### Band gap of SnPbO3 (cubic perovskite) and the strain along [001] under uniaxial stress required for a given value

Which strain along [001] under uniaxial stress gives SnPbO3 (cubic perovskite) a band gap of 0.984 eV, to a tolerance of 0.010 eV? Runs with vdW-DF-C09 in SIESTA settle the question. Structural relaxation had been carried out earlier with PBEsol. Only the settings -2, -1, 0, +1 and +2 % may be used for the runs.

A first run at +2 % gives 0.908 eV. The search began at the end of the range. That first value was too low. So the remaining settings all lie on one side. Next comes +1 %, which gives 0.981 eV. The result meets the target within the tolerance, and the search stops here, after two runs.